# Searching crystals of space group Pmm2 for a target longitudinal speed of sound

Among 12 crystals of space group Pmm2, one with a longitudinal speed of sound of 3.1 km/s, within 0.1 km/s, was searched for by calculating candidates one by one with PET-OMat-S+D3(BJ) in UPET.

Known values of the mean atomic mass for all candidates are given in the following table.

| candidate | mean atomic mass (u) |
|---|---|
| AlGaSbP | 62.36 |
| Cd8Te7Se | 116.97 |
| Cd4Te3S | 108.06 |
| Cd4Te2SeS | 101.98 |
| Mg8Te7Se | 72.91 |
| Zn3CdO4 | 46.57 |
| YScIn2N4 | 52.44 |
| YSc2InN4 | 43.71 |
| Zn8Te7Se | 93.45 |
| Al5Sb3Te3 | 80.27 |
| In3AsP2 | 80.22 |
| YAgTeS | 89.11 |

Earlier results for crystals of space group Pmm2 show that those with a higher mean atomic mass mostly have a lower longitudinal speed of sound, and this trend guided the choice of candidates.

The first candidate, Cd4Te3S, gives a longitudinal speed of sound of 3.3 km/s.

Next, Cd8Te7Se was chosen for its higher mean atomic mass of 116.97 u, since the previous value was too high. It yields 3.1 km/s.

Since its value matches the target of 3.1 km/s within the tolerance, this crystal is the one that was looked for.